**Determination of the pressure at which Sc2TaVAl2As2 (Pm) attains a given lattice parameter a**

The question to be answered is at which pressure the lattice parameter a of Sc2TaVAl2As2 (Pm) reaches 5.184 Å, within 0.003 Å. It is answered by calculations with PBEsol in VASP. Only a limited set of settings is available for the calculations, namely 0, 1.5, 3 and 6 GPa.

The first run, at 6 GPa, gives 5.150 Å.

It is known that pressure usually shortens the lattice parameters. With the current value too low, the setting is therefore moved to 3 GPa, and 5.184 Å is obtained.

The result agrees with the target within the tolerance, so the search is stopped after two runs.